## Log: screening crystals that contain tantalum by formation energy

Using PBEsol in GPAW 26.7.0, I compute the formation energy of one candidate after another among 9 crystals that contain tantalum until one is at -0.48 eV/atom to within 0.06 eV/atom.

I collected the mean nearest-neighbour distance of the candidates from earlier calculations:

```
candidate       structure  mean nearest-neighbour distance (Å)
TaSnPb2O6          P4/mmm                                2.179
Ta2NbVS8             Pmmm                                2.381
TaFeGe2O6          P4/mmm                                2.019
Ta2NbRu4W            P4mm                                2.690
TaNbW2               P4mm                                2.758
TaNbV2N4             Pmm2                                2.122
TaInSe4              Cmmm                                2.567
TaWN2                P3m1                                1.961
TaNb3Ge4Sn2Sb2       I4mm                                2.733
```

I go by a trend among crystals that contain tantalum: a larger mean nearest-neighbour distance usually comes with a higher formation energy. The first candidate is TaNbW2, and its formation energy comes out as -0.07 eV/atom. Too high. I moved to Ta2NbRu4W, whose mean nearest-neighbour distance is smaller (2.690 Å), and got -0.13 eV/atom. The last two results point, along a straight line, to a mean nearest-neighbour distance near 2.293 Å. I ran Ta2NbVS8, whose mean nearest-neighbour distance is 2.381 Å, and got -0.92 eV/atom. A straight line through the last two results puts the target at a mean nearest-neighbour distance of about 2.553 Å. Among those left, TaInSe4 comes nearest (2.567 Å), and it gives -0.44 eV/atom. That matches -0.48 eV/atom within tolerance, so I have my crystal.